Which of 11 crystals of four elements has a longitudinal speed of sound of 6.05 km/s, within 0.20 km/s? To find out, we calculate the longitudinal speed of sound with SevenNet-0 in SevenNet 0.13.0, one candidate at a time. Previous calculations provide a starting point: the volume per atom of each candidate, shown here.

```
candidate          volume per atom (Å³)
TiHg4GeSe8 (C2)                  28.880
NbSi2BiO8 (I-4m2)                11.957
Ta2VMoO8 (Cm)                    13.906
Mg2Sc3GaO8 (R-3m)                11.913
Hf2SiGeO8 (C2/m)                 10.739
ScAlCu2O4 (P312)                 11.625
CoCuAuPt (Pmm2)                  14.387
Li4HgGeO4 (C2/m)                 11.265
MgGa2Te2Se2 (C2)                 29.264
Fe6Co2Ni3Pt (Pm)                 11.765
Sn2BiSbO7 (Imma)                 13.825
```

Previous results give us a rule of thumb for crystals of four elements. When their volume per atom is larger, their longitudinal speed of sound is mostly lower, and this guides the choice.

The first candidate is MgGa2Te2Se2, with a longitudinal speed of sound of 3.02 km/s.

Since the value falls short, we look for a smaller volume per atom and choose CoCuAuPt, with 14.387 Å³. Its result is 3.69 km/s.

That falls short of the target, which points to a smaller volume per atom. The choice is Li4HgGeO4, with a volume per atom of 11.265 Å³, and it comes out at 4.70 km/s.

That is too low, so the next pick has a smaller volume per atom: Hf2SiGeO8, at 10.739 Å³. It gives 7.08 km/s.

The trail ends here without a match. The pattern in the data points to a volume per atom somewhere between 10.739 Å³ and 11.265 Å³, but no candidate that is still untested lies in that range. Of the crystals we did try, Hf2SiGeO8 came nearest, with 7.08 km/s.